Our goal is a minimum direct gap of 2.81 eV for Ba2HfTiO6 (Amm2), within 0.01 eV, and the setting we can change is the biaxial strain in the (100) plane. We find it by running PBEsol calculations in Quantum ESPRESSO. Before we look for an answer, keep in mind that calculations can only be run at a fixed set of settings, namely -1.5, -1, -0.5 and 0 %.

We begin at -0.5 %. This first run gives 2.99 eV. So far the value is too high. To learn which way to move, we need a second point, and we take it at -1.5 %. The result is 2.81 eV. That result lies within the tolerance, and we can stop here. The search took two runs.